Locating the strain along [111] under uniaxial stress at which BaSrTi2O6 (Fm-3m) reaches a target transverse strain

Calculations with rigid-ion Morse in LAMMPS 22 Jul 2025 determine at which strain along [111] under uniaxial stress the transverse strain of BaSrTi2O6 (Fm-3m) comes to −0.548 % within 0.060 %. The available settings are limited to -3, -1.5, +1.5 and +3 %.

Our starting point is −3 %, with a result of 0.629 %. So far the result is too high. From physics, a crystal that is stretched in one direction usually shrinks across it. This points to +1.5 %, and the run gives −0.274 %. A linear estimate from the last two runs places the target near +2.9 %. We run the closest available setting, +3 %, and obtain −0.523 %. The search therefore ends after three runs, since the result falls within the tolerance.